Which of the crystals with the zinc-blende structure has the band gap we are after?

In this exercise, we search 13 crystals with the zinc-blende structure for one with a band gap of 1.194 eV, to within 0.100 eV. Each candidate is calculated separately with PBE in Elk. The structures used here come from an earlier relaxation with PBEsol. For every candidate, the mean atomic mass is known in advance. Here are the values:

| candidate | mean atomic mass (u) |
|---|---|
| SiSn | 73.40 |
| AlN | 20.49 |
| AlP | 28.98 |
| AlAs | 50.95 |
| BAs | 42.87 |
| VN | 32.47 |
| MgS | 28.18 |
| SnAs | 96.82 |
| AlSb | 74.37 |
| NbC | 52.46 |
| TaGe | 126.79 |
| InN | 64.41 |
| TaAs | 127.94 |

For crystals with the zinc-blende structure, a higher mean atomic mass mostly goes with a smaller band gap, according to earlier results. This helps us decide which candidate to try.

Starting with SnAs, we get a band gap of 0.000 eV.

Too low. Next is InN, whose mean atomic mass is lower, at 64.41 u. Its result is 0.000 eV.

The result is below the target. We therefore pick a crystal with a lower mean atomic mass, MgS (28.18 u), and get 3.490 eV.

A straight line through the last two results puts the target at a mean atomic mass of about 52.01 u. Of the remaining candidates, NbC (52.46 u) comes nearest, and it gives 0.000 eV.

A linear estimate gives a mean atomic mass of about 44.15 u for the target. The nearest remaining candidate is BAs (42.87 u), which gives 1.181 eV.

The result is within the tolerance, and this crystal is the one the search was after.